### Which of the crystals that contain molybdenum has the wanted minimum direct gap

Which of 11 crystals that contain molybdenum has a minimum direct gap of 1.004 eV, within 0.100 eV? The minimum direct gap is calculated with HSE06 in VASP 6.6.1, one candidate at a time. Before these calculations, all structures were relaxed with r2SCAN. Each candidate's mean atomic mass is known beforehand and shown in the table below.

| candidate | structure | mean atomic mass (u) |
|---|---|---|
| LiGaMo2O8 | P-1 | 33.0 |
| ZnMoN2 | P6_3/mmc | 47.3 |
| Ba2MgMoO6 | Fm-3m | 49.1 |
| W2MoO9 | P4/mmm | 50.6 |
| MgMoN2 | P6_3/mmc | 37.1 |
| W3MoO12 | Cm | 52.5 |
| V2MoO8 | Cmm2 | 29.6 |
| W2MoO9 | Cmmm | 50.6 |
| W2MoSi6 | C222 | 70.2 |
| Ta2MoO8 | Cmm2 | 53.3 |
| MoSnS4 | I-4 | 57.1 |

The choice is guided by earlier results for crystals that contain molybdenum: those with a higher mean atomic mass mostly have a smaller minimum direct gap.

1. For the first candidate, MgMoN2, the result is 2.389 eV.
2. Too high. Next comes Ba2MgMoO6, whose mean atomic mass is higher at 49.1 u, and it gives 3.467 eV.
3. The result for Ba2MgMoO6 moved away from the target, against the rule of thumb, so mean atomic mass is not all that counts. The search goes on. Since the result is too high, W2MoSi6 is chosen for its higher mean atomic mass (70.2 u). It gives 1.039 eV.

That value lies within the tolerance, and the search among crystals ends here after three runs.